Using PBEsol in GPAW, we searched for the biaxial strain in its plane that brings the film height of WSeS (single layer) to 3.282 Å, with a tolerance of 0.005 Å. The set of settings we were able to run comprises -2, -1, 0, +1 and +2 % and nothing else.

We began at 0 % and obtained 3.243 Å. As the value fell short of the target and one point could not show the way, we added a run at -2 %, which returned 3.293 Å.

Since the results at -2 % and 0 % bracket the target, the next run was placed at -1 %, in between, and gave 3.268 Å. With the neighbouring settings -2 % and -1 % bracketing the target of 3.282 Å but neither result within the tolerance, the search concluded without success. Of the two, -2 % came nearest, at 3.293 Å. Linear interpolation between them gives an estimate of about -1.6 %.